This search aims to identify, among 12 crystals of space group C2/m that contain oxygen, one whose shear modulus equals 67.72 GPa within 2.00 GPa. The shear modulus of each candidate is computed individually with SevenNet-l3i5 in SevenNet. The formation energy of each candidate is known from earlier calculations and is listed below.

| candidate | formation energy (eV/atom) |
|---|---|
| Na7LiO8 | −1.06 |
| Ca4AgAuO6 | −1.96 |
| InCuO | −0.49 |
| MgSb2O6 | −1.58 |
| ZrHf2NbO8 | −3.15 |
| ZrO2 | −3.29 |
| TaPO | −1.33 |
| Zn2Cd5O7 | −1.07 |
| YAl3O6 | −3.05 |
| ScAlCu2O4 | −2.18 |
| Mg4ZrSiO8 | −2.74 |
| Lu2Pb2O7 | −2.03 |

The choice of the next candidate is guided by earlier results for crystals of space group C2/m that contain oxygen, in which a higher formation energy is mostly accompanied by a lower shear modulus.

1. The search starts with Na7LiO8, for which the calculation gives 20.39 GPa.
2. The result lies below the target. Moving to a lower formation energy, the next candidate is ZrHf2NbO8 (−3.15 eV/atom), which gives 75.09 GPa.
3. Joining the last two results by a straight line places the target near a formation energy of −2.87 eV/atom. Among the candidates left, Mg4ZrSiO8 (−2.74 eV/atom) is the closest, and its calculation yields 68.14 GPa.

With this result inside the tolerance, the search identifies this crystal as the one sought.